**Screening crystals of space group C2/m for a chosen band gap**

Here 13 crystals of space group C2/m are screened for a band gap of 0.931 eV, with a tolerance of 0.090 eV, by calculating one candidate after the other with r2SCAN+rVV10 in the unnamed plane-wave code.

The table below lists the mean nearest-neighbour distance for each candidate, taken from earlier calculations.

```
candidate	mean nearest-neighbour distance (Å)
Pb7SeS6	2.97
SiGePb	2.49
As2Se3	2.48
NiH2O2	1.18
PdSiS3	2.18
MnI2	2.89
As2S3	2.32
Ta8Nb2C5	2.19
TaIr5	2.72
Sc6InN7	2.23
Na2GaCoO4	2.04
Ti2TaSe6	2.55
Mn2As2O7	1.76
```

Among crystals of space group C2/m, earlier results indicate that a larger mean nearest-neighbour distance usually goes with a smaller band gap. That trend is used to guide the search. The search begins with SiGePb, for which the band gap is 0.000 eV. Being too low, this calls for a candidate with a mean nearest-neighbour distance that is smaller. Na2GaCoO4, at 2.04 Å, gives 2.043 eV. From a straight line through the last two points, the target should lie at a mean nearest-neighbour distance of around 2.28 Å. As2S3, at 2.32 Å, is the closest of those left and gives 0.990 eV. The calculation for As2S3 gives 0.990 eV, which satisfies the target, and the search ends after three runs.